Target for this series: a minimum direct gap of 3.00 eV for Al4As3P (Cm), within 0.01 eV, by adjusting the biaxial strain in the (001) plane. Calculations are done with GLLB-SC in GPAW. Prior to these calculations, all structures had been relaxed using PBEsol. Calculations could be carried out only at the following settings: -2.25, -1.5, -0.75 and 0 %.

The initial run at 0 % returned 3.03 eV.

Because the first run was made at the extreme setting and its result was too high, the search can proceed in one direction only. The run at -0.75 % followed and gave 3.00 eV. This result falls within the accepted tolerance around the target of 3.00 eV. No further setting was tested.